At which pressure does CaF2 (Pmc2_1) have a volume per atom of 13.88 Å³? Tolerance 0.02 Å³. Runs use PBEsol in the unnamed code. The available settings are -2, -1, 0, 0.3, 0.7, 1.5, 3, 5, 7.5 and 10 GPa. Nothing in between can be run.

At -2 GPa the value is 14.37 Å³. 0.3 GPa is next, because pressure lowers the volume per atom and the value so far is too high. It gives 13.89 Å³. This is within the tolerance of the target. The search ends.